Finding a crystal with a target effective electron mass among crystals of space group R3m

Here we search among 12 crystals of space group R3m for a crystal with an effective electron mass of 0.176 mₑ, give or take 0.010 mₑ. Each candidate is calculated separately with PBE in ABINIT. For each candidate we also know the minimum direct gap from previous calculations. These values are collected in the following table.

```
candidate  minimum direct gap (eV)
Mg2AsI                       0.737
MgSiN2                       1.455
MgPbSeS                      1.152
MgCdTeS                      0.762
Al5As2P3                     2.227
GaBP2                        1.144
SiSnC2                       2.094
TiSnPb2O6                    2.566
Al4AsP3                      2.255
Mg2AsF                       0.986
NaAsSeS                      1.571
LuTlSeS                      2.020
```

Earlier results for crystals of space group R3m show that those with a larger minimum direct gap mostly have a larger effective electron mass as well, and we can use this to guide our choice.

Our first choice is SiSnC2. Its effective electron mass turns out to be 0.318 mₑ. The result is too high. Following our rule, we turn to NaAsSeS, which has a smaller minimum direct gap of 1.571 eV, and obtain 0.178 mₑ. So this is the crystal we were looking for, with a result close enough to 0.176 mₑ. The search took two runs.